At which biaxial strain in the (100) plane does the density of BaSrTi2O6 (P4/mmm) reach 5.50 g/cm³, within 0.01 g/cm³? Calculations with PBEsol in VASP answer this. Calculations are available only at -1.2, 0, +1.2 and +2.4 %.

The first run, at 0 %, gives 5.68 g/cm³. The last result was too high. In general, stretching a crystal usually lowers its density. This led to +2.4 % as the next setting, with a result of 5.50 g/cm³. This is within the tolerance, and the search ended.